This search asks at which share of Te replaced by S the longitudinal speed of sound of ZnCd2Te3 (C2) reaches 3.58 km/s, within 0.06 km/s. PET-MAD-S 1.6+D3(BJ) calculations in UPET 0.3.1 answer it. The data set contains runs at 0, 16.7, 50 and 83.3 % only.

A first run at 0 % returns 3.32 km/s. A value that is too low at the outermost setting leaves only one direction open. The search therefore tries 50 % next and obtains 3.75 km/s. The last two runs, joined by a straight line, point to about 30 %. The closest available setting, 16.7 %, gives 3.45 km/s. No setting meets the target. The results at 16.7 % and 50 %, two neighbouring settings, bracket 3.58 km/s, but neither lies within the tolerance. The closest is 16.7 %, with 3.45 km/s, and a straight line between the two results reaches the target at about 31 %.